# The Debye temperature across crystals of space group I-4m2: finding a match

The task is to find, among 11 crystals of space group I-4m2, a crystal whose Debye temperature is 291.38 K to within 20.00 K. Each candidate is calculated in turn with SevenNet-l3i5, using SevenNet 0.13.0.

The mean atomic mass of every candidate is known in advance and is given in the following table.

```
candidate,mean atomic mass (u)
AlGa4As4N,62.0
LuNbSi2O8,37.7
ZrNbSi2O8,30.7
Hf2TiNbN4,69.2
ZnCd2Se2S,80.0
LuNbGe2O8,45.1
VGaSi2O8,25.4
BaCuRuAs2,90.4
CoNiPt2,126.9
BaCuIrAs2,108.6
Al3Ga2In2P7,47.6
```

Among crystals of space group I-4m2, earlier results show that the Debye temperature is mostly lower when the mean atomic mass is higher, which gives us a sensible order in which to test the candidates.

Our first choice is ZnCd2Se2S. Its Debye temperature is 204.43 K. Since we are below the target, the next candidate should have a lower mean atomic mass. We choose AlGa4As4N, whose mean atomic mass is 62.0 u, and get 285.22 K. The search among the crystals is complete, since this one meets the target of 291.38 K.